Our task is to find, among 8 crystals of space group P4_2/mnm, a crystal whose volume per atom is 24.1 Å³, within 0.4 Å³. Each candidate is calculated in turn with WC, using SIESTA.

Before any calculation, we already know the mean atomic mass of each candidate, as listed below.

| candidate | mean atomic mass (u) |
|---|---|
| CrO2 | 28 |
| MoO2 | 43 |
| CdO | 64 |
| MgO | 20 |
| HfO2 | 70 |
| ZnS | 49 |
| ZnSe | 72 |
| NiO | 37 |

For crystals of space group P4_2/mnm, earlier results suggest that mean atomic mass and volume per atom mostly rise together. A candidate with a higher mean atomic mass is therefore likely to have a larger volume per atom, and we choose accordingly. Starting with NiO, we obtain 10.9 Å³. Too low, then, and so the next candidate should have a higher mean atomic mass. We take ZnSe (72 u) and find 24.3 Å³. This value is within the tolerance, so this crystal is the one we wanted.